# Biaxial strain in the (100) plane and the mean nearest-neighbour distance of BaSr2Ru3O9 (P4/mmm)

Search for the biaxial strain in the (100) plane that brings the mean nearest-neighbour distance of BaSr2Ru3O9 (P4/mmm) to 2.122 Å, within 0.001 Å. The values are calculated with PBEsol in Quantum ESPRESSO. The set of possible settings is fixed. It consists of -1.6, -0.8, 0 and +0.8 %.

Start at -0.8 %. Result: 2.110 Å. Because stretching a crystal usually moves its atoms apart and the current value is too low, the next setting to try is 0 %. This yields 2.118 Å. Not far enough yet. Continuing in the same direction, the run at +0.8 % gives 2.121 Å. The result is close enough to the target 2.122 Å. No further run is needed.